# Finding the share of P replaced by As that gives AlGa2P3 (Cc) a target formation energy

At what share of P replaced by As does AlGa2P3 (Cc) reach a formation energy of −0.54 eV/atom, to within 0.01 eV/atom? Calculations with r2SCAN in VASP 6.6.1 can settle this. You can't pick an arbitrary value here. Runs are possible only at 0, 16.7, 50, 83.3 and 100 %.

The first run, at 16.7 %, gives −0.57 eV/atom. This falls short of the target. To find out which way to move, the next run is at 0 %, and it comes out at −0.59 eV/atom. From the last two results, a straight line hits the target at roughly 42 %. The nearest setting, 50 %, gives −0.54 eV/atom. The result is within the tolerance around the target, which ends the search after three runs.

To keep things easy to follow, all runs are collected below in the order they were done.

```
share replaced (%)  formation energy (eV/atom)
16.7                                     −0.57
0                                        −0.59
50                                       −0.54
```